## Number of layers needed for a given electron affinity in HfS2 (CdI2 type)

The aim is to find the number of layers at which HfS2 (CdI2 type) has an electron affinity of 5.11 eV, within 0.01 eV. Method: PBE+D3(BJ) in VASP. Runs are possible only at the following settings: 1, 2, 3 and 4 layers.

The first run, at 3 layers, gives 5.21 eV.

The value is above the target. With one run the direction is unknown, so a second run follows at 1 layer. It gives 5.12 eV.

The result lies within the tolerance, so no further run is needed.